Which of 11 crystals of space group P1 has a volume per atom of 16.275 Å³, within 0.800 Å³? To answer this, the volume per atom is computed with PBE+D3(BJ), using VASP, for one candidate at a time.

Before the search, the mean atomic mass of all candidates is known. The values are given below.

```
candidate,mean atomic mass (u)
TeSe5,87
NaLiH8C6N6O8,11
ZnBe10CdO12,19
SiGe2SnO8,35
Zn4SiGe2SnN8,42
As5P3O12,33
In2Sb2Te5S,114
ZrHfBr3Cl5,69
YTaBr2Cl6,64
In2Sb2Te5Se,119
Be4I5Br3,76
```

The choice is guided by earlier results for crystals of space group P1, in which a higher mean atomic mass was mostly accompanied by a larger volume per atom. The search begins with YTaBr2Cl6, and the calculation gives 29.319 Å³. The value exceeds the target. The next choice is NaLiH8C6N6O8, which has a lower mean atomic mass of 11 u, and the calculation gives 9.495 Å³. Drawing a straight line through the two most recent results points to a mean atomic mass near 29 u. Among the crystals left, As5P3O12, at 33 u, is nearest, and its result is 14.989 Å³. A linear estimate from the last two results suggests a mean atomic mass of roughly 38 u. The closest remaining candidate is SiGe2SnO8 (35 u), which yields 17.099 Å³. The search ended without a match. Judging from the results so far and the rule that guided the search, the sought crystal should have a mean atomic mass between 33 u and 35 u, but none of the untried candidates falls in that range. The closest result, 17.099 Å³, belonged to SiGe2SnO8.